Aim: find the share of P replaced by As at which CsZnBP2O8 (P-1) has a lattice parameter c of 7.8660 Å, within 0.0090 Å. Method: LDA, run in VASP. The available settings are 0, 25, 50, 75 and 100 %, and no others.

First run at 50 %: the result is 7.9685 Å. The value is above the target. With only one run the direction is unclear, so 75 % is tried next, giving 8.0045 Å. The step took the value further off. On the other side, at 25 %, the result is 7.9169 Å. The step was in the right direction but fell short. A run at 0 % gives 7.8686 Å. This lies close enough to the target of 7.8660 Å, and the search stops after four runs.